For MoB (I4_1/amd), we ask which pressure gives a lattice parameter c of 16.809 Å, with a tolerance of 0.005 Å, and answer it with HSE06 runs in the unnamed plane-wave code. Runs can be performed at 0, 2, 4 and 6 GPa, but not at any intermediate setting.

Starting at 0 GPa, we obtain 16.874 Å.

The result so far is too high. Since pressure usually shortens the lattice parameters, we move to 2 GPa, which gives 16.838 Å.

Drawing a straight line through the latest two points puts the target near 3.6 GPa. At 4 GPa, the closest setting, the result is 16.806 Å.

This is within the tolerance, so the search ends here after three runs.